Matching a set density of states near the Fermi level across films that contain cobalt

The question is which of 12 films that contain cobalt has a density of states near the Fermi level of 1.166 states/eV per atom, within 0.030 states/eV per atom. The density of states near the Fermi level is calculated for one candidate at a time with LDA in SIESTA.

The table below lists one value per candidate. That value is the mean nearest-neighbour distance, taken from earlier calculations.

```
candidate	crystal structure	film	mean nearest-neighbour distance (Å)
AlCo(110)	CsCl type	9.9 Å	2.3919
CoCu(11-20)	WC type	6.1 Å	2.3308
CoNi2(0001)	CdI2 type	18.0 Å	2.3986
Co3Se4(001)	–	11 Å, Se at the surface	2.2781
Co3Se3S(001)	–	11 Å, S at the surface	2.2135
Co3Pd2(0001)	–	10 Å, Pd at the surface	2.4205
Co2AuRe3B3(100)	–	8 Å, Au at the surface	2.1483
CoNi(11-20)	WC type	4.9 Å	2.3468
Fe4Co(001)	I4/mmm	21.1 Å	2.3810
Co2PdRe3B3(100)	–	8 Å, Pd at the surface	2.1332
Co2PtRe3B3(100)	–	8 Å, Pt at the surface	2.1423
CoNiSi2(010)	Pmn2_1	15.6 Å	2.2433
```

Among films that contain cobalt, a larger mean nearest-neighbour distance mostly goes with a higher density of states near the Fermi level. This rule comes from earlier results. It is used to pick the next candidate. The calculation for Co3Se3S(001) comes first. Its density of states near the Fermi level is 0.973 states/eV per atom. This is below the target. The next candidate should have a larger mean nearest-neighbour distance. The choice is Co3Se4(001) (2.2781 Å), which gives 0.960 states/eV per atom. The calculation for Co3Se4(001) did not bring the target closer. Clearly the mean nearest-neighbour distance does not decide alone. The search continues. A result that is too low calls for a larger mean nearest-neighbour distance. The candidate CoCu(11-20) has 2.3308 Å. It yields 1.171 states/eV per atom. The crystal matches the target within the tolerance. No further candidates are needed.